# Strain normal to the plane of Sr2TiNbO6 (I4/m) as a function of biaxial strain in the (001) plane

Calculations with MACE-MPA-0 in MACE determine the biaxial strain in the (001) plane at which the strain normal to the plane of Sr2TiNbO6 (I4/m) comes to -1.7 %, within 0.2 %. Runs are available only at -3, -1.5, +1.5 and +3 %.

The search starts at -1.5 %, which gives 1.2 %. So far the value was too high. The next setting, +1.5 %, lies on the side indicated by the fact that a crystal that is stretched in a plane usually gets thinner across it. Its result was -1.0 %. A linear estimate from the last two results puts the target near +2.5 %. The closest setting is +3 %, which gives -1.8 %. This meets the target of -1.7 % within the tolerance, and the search stops after three runs.